Calculations with WC in SIESTA were used to determine the share of Se replaced by S at which the band gap of BiSbTeSe2 (single layer) reaches 0.901 eV, within 0.010 eV. The geometries were taken from an earlier relaxation with PBEsol. No settings other than 0, 12.5, 50, 75 and 100 % were considered in the calculations.

At 12.5 %, the first run yields 0.940 eV. The value is too high. Since one run does not show which way to go, a second run is made at 0 %. It gives 0.908 eV. This value lies within the tolerance, so the search was concluded after two runs.